Which of 15 crystals of three elements has a density of 11.32 g/cm³, within 0.30 g/cm³? We calculate the density with MACE-MPA-0 in MACE 0.3.16, one candidate at a time. We start from the mean atomic mass of each candidate, which the table gives:

| candidate | structure | mean atomic mass (u) |
|---|---|---|
| Zr3HfN4 | P-3m1 | 63.5 |
| Sc2AlN3 | P-3m1 | 26.5 |
| Ta2MoN3 | P-6 | 83.3 |
| Hf4TiC5 | Immm | 82.2 |
| GaHO2 | Pmn2_1 | 25.7 |
| ZrTa2Si6 | C222 | 69.1 |
| LaAu2Ge2 | I4/mmm | 135.6 |
| SrTiO3 | I4/m | 36.7 |
| Zn3CdSe4 | R3m | 78.1 |
| AlW4C3 | P6_3/mmc | 99.8 |
| CdSnO2 | R3m | 65.8 |
| GeSnSe2 | P4/mmm | 87.3 |
| Ga5SbP4 | I-4 | 59.4 |
| Zr2Nb3N5 | R-3m | 53.1 |
| Sc3AlN4 | P-43m | 27.2 |

Among crystals of three elements, a higher mean atomic mass mostly goes with a higher density, as earlier results show. The search uses this to choose its candidates.

The search starts with Ta2MoN3, whose density comes out as 12.63 g/cm³. Too high, so we pick a crystal with a lower mean atomic mass, namely ZrTa2Si6 at 69.1 u. It yields 7.64 g/cm³. Joining the last two results by a straight line, we expect the target at a mean atomic mass of about 79.6 u. Zn3CdSe4, at 78.1 u, lies nearest and gives 5.14 g/cm³. With Zn3CdSe4, the result departs from the target despite the rule of thumb, so the mean atomic mass alone does not settle it. A higher mean atomic mass should raise the value, so we try Hf4TiC5 (82.2 u) and find 11.20 g/cm³. With this result, the search has found the crystal it needs.